The search covers 12 crystals that contain palladium for a volume per atom of 21.36 Å³ ± 0.30 Å³. Each candidate is calculated separately with r2SCAN in VASP.

Mean atomic mass is already known for each candidate:

| candidate | structure | mean atomic mass (u) |
|---|---|---|
| PdPt2IrSi4 | Pm | 100.14 |
| Pd3Sn | Fm-3m | 109.49 |
| CoPd8 | I4/mmm | 101.14 |
| NiPdPt2Si4 | Pm | 83.45 |
| Hf2Pd | antifluorite | 154.47 |
| Au2Pd2SnSb | Pmm2 | 141.21 |
| YPd2Sb2 | P4/nmm | 109.05 |
| Pd3PtGe4 | Cmc2_1 | 100.61 |
| Sc2InPd | F-43m | 77.79 |
| Pd4PtGe | P-6m2 | 115.56 |
| CoPd3Si8 | Pmmm | 50.24 |
| CuAuPdSn | Pmm2 | 121.41 |

In earlier results for crystals that contain palladium, the mean atomic mass and the volume per atom mostly rise together. A candidate with a higher mean atomic mass is therefore expected to have a larger volume per atom.

Candidate one, Sc2InPd, yields 19.37 Å³.

The result is below target. Next is PdPt2IrSi4, with a higher mean atomic mass of 100.14 u, giving 14.78 Å³.

For PdPt2IrSi4, the result departs from the target despite its mean atomic mass. The search goes on. To raise the value, Au2Pd2SnSb (mean atomic mass 141.21 u, so higher) is tried: 21.46 Å³.

That meets the target within the tolerance. This crystal is the one sought, and the search ends here.